Films with (10-10) faces that contain nickel screened for a given maximum atomic spin moment

The task was to find which of 8 films with (10-10) faces that contain nickel had a maximum atomic spin moment of 2.88 μB, within 0.10 μB. The maximum atomic spin moment was calculated with PBE in GPAW for one candidate at a time. For each candidate, the density of states near the Fermi level was available from previous calculations. These values are listed here.

| candidate | crystal structure | film | DOS within 0.2 eV of the Fermi level (states/eV per atom) |
|---|---|---|---|
| FeNi(10-10) | R-3m | 5.1 Å | 1.10 |
| NiCu(10-10) | R-3m | 4.4 Å | 1.16 |
| Fe2Ni(10-10) | – | 10 Å, Fe at the surface | 1.05 |
| Mn2Fe4Ni3(10-10) | – | 10 Å, Mn at the surface | 1.11 |
| Ni(10-10) | hcp | 12.9 Å | 1.98 |
| MnNiTe2(10-10) | P-3m1 | 14.1 Å | 0.55 |
| NiRu3(10-10) | – | 9 Å, Ni at the surface | 1.61 |
| Fe4Ni3Ru2(10-10) | – | 10 Å, Ru at the surface | 1.25 |

Earlier results for films with (10-10) faces that contain nickel showed that those with a higher density of states near the Fermi level mostly had a smaller maximum atomic spin moment, and this guided the choice of candidates.

1. Fe4Ni3Ru2(10-10) was taken first, and its maximum atomic spin moment came out at 2.62 μB.
2. The result was below the target, and we moved to a lower density of states near the Fermi level with NiCu(10-10) (1.16 states/eV per atom), which gave 0.64 μB.
3. NiCu(10-10) did not follow the rule of thumb, and its result ended further from the target. The density of states near the Fermi level therefore did not fully decide the outcome, and we carried on. Since the value was too low, the next candidate had a lower density of states near the Fermi level. This was MnNiTe2(10-10), with a density of states near the Fermi level of 0.55 states/eV per atom, and it gave 3.72 μB.
4. That was too high, so a crystal with a higher density of states near the Fermi level came next: Fe2Ni(10-10), whose density of states near the Fermi level was 1.05 states/eV per atom. It gave 2.82 μB.

That result matched 2.88 μB within the tolerance, so the search stopped after four runs.